We search 12 crystals of space group C2/m for a band gap of 0.24 eV. The tolerance is 0.06 eV. Candidates are calculated one after the other with rSCAN in GPAW 26.7.0. Before these calculations, all structures had been relaxed with r2SCAN. The known mean atomic masses of the candidates are as follows.

| candidate | mean atomic mass (u) |
|---|---|
| HfTaC2 | 95.87 |
| LiPSe2 | 48.96 |
| IrTe2 | 149.14 |
| Ta2Se5 | 108.11 |
| LaSc4InN6 | 43.13 |
| ZrHfSn2S8 | 63.63 |
| Y3ScGa2N6 | 44.60 |
| ScInCu2O4 | 43.86 |
| IrSe2 | 116.72 |
| Sc3In2N5 | 43.45 |
| YSc4InN6 | 38.97 |
| AgPSe2 | 74.20 |

The choice follows a trend from earlier results for crystals of space group C2/m: where the mean atomic mass is higher, the band gap is mostly smaller.

We start with LaSc4InN6. It gives 1.26 eV.

This is too high, so a crystal with a higher mean atomic mass is next: HfTaC2, with 95.87 u. It gives 0.00 eV.

Linear estimate: a mean atomic mass of about 85.82 u. Nearest remaining candidate: AgPSe2, at 74.20 u. Result: 0.22 eV.

The result is close enough to 0.24 eV, so this is the crystal looked for.